## Tuning the mean nearest-neighbour distance of ZnHg6S7 (I-4m2) by pressure

At which pressure does the mean nearest-neighbour distance of ZnHg6S7 (I-4m2) reach 2.508 Å, within 0.001 Å? Calculations with PET-MAD-S 1.6 in UPET 0.3.1 answer this. Values are available at 0, 0.5, 1 and 2 GPa. Other settings have no entries.

The search begins at 0 GPa, with a result of 2.522 Å.

The current value is too high. The next setting is 1 GPa, because pressure usually brings the atoms closer together. The result is 2.508 Å. This is within the tolerance. The search ends here.